Using PBEsol in VASP 6.6.1, we searched for the thickness of a film with (100) faces giving a band gap of 0.162 eV for Sc3In2N5 (C2/m), to within 0.010 eV. Runs were possible only at 4.7, 9.3, 14 and 18.6 Å.

At 4.7 Å, the first result was 0.000 eV. With the first run at one end of the range and its value too low, the remaining settings all lay on one side. We ran 9.3 Å next and obtained 0.156 eV. This was within the tolerance, and the search ended after two runs.